Candidates among crystals of space group Fm-3m for a required maximum zone-centre phonon frequency without LO shift

Calculations with SevenNet-l3i5 in SevenNet were performed for one candidate at a time, in order to identify among 8 crystals of space group Fm-3m one whose maximum zone-centre phonon frequency without LO shift is 822.11 cm⁻¹, within 10.00 cm⁻¹. For each candidate, the volume per atom is known from previous calculations and is shown in the table below.

```
candidate    volume per atom (Å³)
K2NbSbO6                   13.114
TaTlPb2O6                  14.954
TaPb2SbO6                  15.280
K2CuSbCl6                  27.616
La2TiNiS6                  20.306
Na6Te2ClO8F                17.805
Ba2ZrNbO6                  14.862
La2TiVS6                   20.650
```

Earlier results for crystals of space group Fm-3m show that those with a larger volume per atom mostly have a lower maximum zone-centre phonon frequency without LO shift. This relation was used to guide the choice of candidates. The calculation for La2TiVS6, taken first, gave 460.04 cm⁻¹. A crystal with a smaller volume per atom was needed after this low value, and K2NbSbO6, at 13.114 Å³, was calculated, giving 821.36 cm⁻¹. The search was accordingly concluded, this crystal being the one that was looked for.